Using SevenNet at the SevenNet-l3i5 level, we calculate the Debye temperature of 9 crystals that contain aluminium one at a time until a value of 332 K, within 9 K, is found.

For each candidate, the mean atomic mass is available in advance and is shown below.

| candidate | structure | mean atomic mass (u) |
|---|---|---|
| Al3BiO6 | Cm | 38.59 |
| Mn6AlSi | Pm-3 | 48.09 |
| La3AlO6 | R32 | 53.97 |
| Al4CuAg | P4/mmm | 46.56 |
| YScAl4 | Pmma | 40.30 |
| CaLaAlO4 | I4mm | 38.57 |
| AlCuIrRu | P4mm | 95.95 |
| Al5Ga3Au4 | P-43m | 94.33 |
| Al3CuIr | P3m1 | 67.34 |

The choice of candidates is guided by the observation, from earlier results for crystals that contain aluminium, that a higher mean atomic mass tends to coincide with a lower Debye temperature. For the first candidate, La3AlO6, the calculated Debye temperature is 364 K. As this exceeds the target, a crystal with a higher mean atomic mass is chosen next: Al3CuIr, with 67.34 u, which gives 340 K. As this matches the target within the tolerance, the crystal sought has been found and the search terminates.